**The biaxial strain in its plane required for a given band gap of CdI2 (single layer)**

For CdI2 (single layer), the biaxial strain in its plane is sought at which the band gap equals 2.55 eV, within 0.02 eV. Calculations with PBEsol+D3, carried out in SIESTA 5.4.2, provide the answer. It should be understood that results can be obtained solely at -3, -1.5, 0, +1.5 and +3 %.

The first run, at 0 %, gives 2.48 eV. This is too low. Since a single run does not show in which direction to proceed, a second run is made at -1.5 %. It gives 2.38 eV. Drawing a straight line through the two most recent results, one expects the target at roughly +1.0 %. At +1.5 %, the nearest setting to this, the value is 2.56 eV. This result agrees with the target of 2.55 eV within the tolerance, and the search ends after three runs.